**Finding the pressure that gives ZrTiO4 (P-4m2) a chosen volume per atom**

The question is which pressure gives ZrTiO4 (P-4m2) a volume per atom of 10.73 Å³, with a tolerance of 0.03 Å³. Runs with PBE in VASP 6.6.1 settle it. We can run the calculation only at 0, 2, 4 and 8 GPa.

The first run, at 0 GPa, gives 10.86 Å³. The value so far is too high. Since pressure lowers the volume per atom, the next run moves to 2 GPa, which gives 10.72 Å³.

This lies within the tolerance, and the search ends after two runs. Interpolation places the setting for exactly 10.73 Å³ at about 1.86 GPa.